Matching a chosen band gap within a set of crystals of space group C2

This search goes through 8 crystals of space group C2 looking for a band gap of 4.44 eV within 0.09 eV. The band gap of each candidate comes from a separate LDA calculation in Quantum ESPRESSO. Before these calculations, the crystal structures had been relaxed with PBE. To guide the choice, here is the known mean atomic mass of each candidate.

```
candidate      mean atomic mass (u)
GeCO4                          24.8
Si4GeSn2CO16                   28.8
TaNbN2                         75.5
MgSc3HfIn3O12                  43.7
SiCO4                          17.3
SiGe3O8                        31.2
Si2SnCO8                       26.2
SnCO4                          32.5
```

Previous results for crystals of space group C2 show band gap mostly decreasing as mean atomic mass increases, so the candidates are chosen with that in mind.

1. We start with SiGe3O8, which gives 3.48 eV.
2. That is too low, so we move to a crystal with a lower mean atomic mass: GeCO4, at 24.8 u. It gives 3.74 eV.
3. Since we fell short, the next choice is SiCO4, with a lower mean atomic mass of 17.3 u. Its result is 6.06 eV.

This is where the search stops. Judging by the results and the guiding rule, a matching crystal would have a mean atomic mass somewhere between 17.3 u and 24.8 u. Among the candidates not yet tried, none lies there. The closest result so far is 3.74 eV, for GeCO4.